Setting the transverse strain of ZrTa3C4 (C2/m) through the strain along [100] under uniaxial stress

The aim is to find the strain along [100] under uniaxial stress at which ZrTa3C4 (C2/m) has a transverse strain of 0.520 %, to within 0.050 %. Calculations use PET-OMAD-S in UPET. The available settings are -1.6, -0.8, +0.8 and +1.6 %. No other settings can be run.

The first run, at -0.8 %, gives 0.260 %. The last result is too low, and a crystal that is stretched in one direction usually shrinks across it. The next setting is -1.6 %. It yields 0.523 %. The value 0.523 % at -1.6 % meets the target of 0.520 %. This took two runs.